### Biaxial strain in the (0001) plane as a control parameter for the volume per atom of Si3Sn (P3m1)

This section describes a search for the biaxial strain in the (0001) plane that brings the volume per atom of Si3Sn (P3m1) to 24.1 Å³, with a tolerance of 0.1 Å³. All runs use GFN1-xTB in tblite 0.8.0. The available settings are limited to -1.6, -0.8, 0, +0.8 and +1.6 %, and no runs are possible at other values.

The initial setting is +1.6 %, for which the calculation gives 24.7 Å³. The value obtained so far is too high. Since stretching a crystal usually gives it more volume, the next run is made with +0.8 %, which gives 24.4 Å³. A straight line through the last two runs reaches the target at about 0.00 %. The nearest available setting, 0 %, is used next and gives 24.1 Å³. With this result inside the tolerance, the search is complete after three runs.

The runs are summarized in the following table in chronological order.

| strain (%) | volume per atom (Å³) |
|---|---|
| 1.6 | 24.7 |
| 0.8 | 24.4 |
| 0 | 24.1 |